# Searching sheets that contain gallium for a target band gap

The question is which of 14 sheets that contain gallium has a band gap of 2.74 eV within 0.10 eV. To answer it, we calculate the band gap with r2SCAN in VASP 6.6.1, taking the candidates one by one.

From earlier calculations we already know the mean nearest-neighbour distance of each candidate, as listed in the following table.

| candidate | mean nearest-neighbour distance (Å) |
|---|---|
| GaIn2Sb3S9 | 2.55 |
| Ga4TeSe2S | 2.44 |
| Ga2InSe2S | 2.43 |
| Ga2AgSbS5 | 2.39 |
| Ga2TeSe2 | 2.62 |
| Ga8Se5S3 | 2.39 |
| Al2GaIn3Se3S3 | 2.48 |
| GaSbSe3 | 2.67 |
| AlGa3Te4 | 2.56 |
| AlGa3In2Se4S2 | 2.43 |
| Al2GaIn3Se6 | 2.50 |
| GaTeCl | 2.33 |
| GaGe2SbS5 | 2.59 |
| Ga3Te2Se | 2.51 |

Within sheets that contain gallium, earlier results show that a smaller band gap is mostly found together with a larger mean nearest-neighbour distance, and we let this guide the choice.

Beginning with GaSbSe3, we find a band gap of 0.00 eV. To raise the result, a candidate with a smaller mean nearest-neighbour distance is selected: Ga2AgSbS5 (2.39 Å), giving 0.00 eV. As the last result is too low, we pick GaTeCl, whose mean nearest-neighbour distance of 2.33 Å is smaller, and find 2.72 eV. With this result inside the tolerance, we have found the crystal we were looking for.